The question here is at which strain along [0001] under uniaxial stress the volume per atom of Al3AsP2 (P3m1) reaches 21.622 Å³, within 0.010 Å³. Calculations with TPSS in VASP are used to answer it. Only the settings -1, -0.5, 0, +0.5 and +1 % were available for the runs.

First, 0 % is tried, giving 21.519 Å³. It is known that stretching a crystal usually gives it more volume. With the present value too low, the next run therefore uses +0.5 %, which yields 21.581 Å³. A straight line through the last two runs reaches the target at about +0.83 %. The nearest available setting is +1 %, and it gives 21.647 Å³. Between the neighbouring settings +0.5 % and +1 %, the results bracket the target of 21.622 Å³ without either falling inside the tolerance. The search therefore finds no suitable setting. Closest is +1 %, which gives 21.647 Å³, and a straight line between the two results meets the target at about +0.81 %.